We search among 10 crystals that contain titanium for one with a formation energy of −1.08 eV/atom. A difference of 0.10 eV/atom is allowed. Each candidate is calculated in turn with PBEsol in GPAW.

Below is the mean nearest-neighbour distance of each candidate, as found in earlier calculations.

| candidate | structure | mean nearest-neighbour distance (Å) |
|---|---|---|
| CaTiCl5 | C2/c | 2.427 |
| Sr2ZrTiO6 | P4/mmm | 2.134 |
| Ti3Cu | Cu3Au type | 2.772 |
| CaTi4O8 | R-3m | 2.017 |
| TiCo | P4/nmm | 2.455 |
| ZrHfTiPb3O9 | P3m1 | 2.073 |
| TiNiSi4 | R-3m | 2.356 |
| Ti2PdWSi4 | Pm | 2.432 |
| TiCu | Pnma | 2.553 |
| TiAlN2 | P3m1 | 1.925 |

The mean nearest-neighbour distance helps us here. In earlier results for crystals that contain titanium, crystals with a larger mean nearest-neighbour distance mostly also had a higher formation energy.

The search begins with CaTiCl5, which gives −1.94 eV/atom. Too low. We need a larger mean nearest-neighbour distance, so we take TiCu (2.553 Å). It gives −0.05 eV/atom. A linear estimate through the two most recent results gives a mean nearest-neighbour distance of about 2.484 Å. Of the candidates still available, TiCo lies nearest at 2.455 Å, and its result is −0.16 eV/atom. This lies above the target. So we move to a smaller mean nearest-neighbour distance. Ti2PdWSi4 has 2.432 Å and gives −0.44 eV/atom. The search is over, and it found nothing. By the results and the search rule, the mean nearest-neighbour distance of the wanted crystal should be between 2.427 Å and 2.432 Å. No untried candidate has a value there. The best result was that of Ti2PdWSi4, which gave −0.44 eV/atom.